Finding the strain along [010] under uniaxial stress that gives NiRuSi2 (P2_1) the wanted mean nearest-neighbour distance

Task: find the strain along [010] under uniaxial stress at which the mean nearest-neighbour distance of NiRuSi2 (P2_1) reaches 2.360 Å, within 0.001 Å. We answer this with r2SCAN calculations in VASP 6.6.1. The available settings are -2, -1, 0, +1 and +2 %. No other values can be used.

Run 1 is at 0 %. We get 2.364 Å.

Too high. With only one run, the direction is unknown. So we try +1 % next and get 2.362 Å.

We draw a straight line through the last two results. It meets the target at about +2.0 %. We run at +2 %, the closest setting we have, and get 2.360 Å.

That meets the target of 2.360 Å. No more runs are needed.

The next table shows every run described above, in order.

\begin{tabular}{lr}
\hline
strain (\%) & mean nearest-neighbour distance (Å) \\
\hline
0 & 2.364 \\
1 & 2.362 \\
2 & 2.360 \\
\hline
\end{tabular}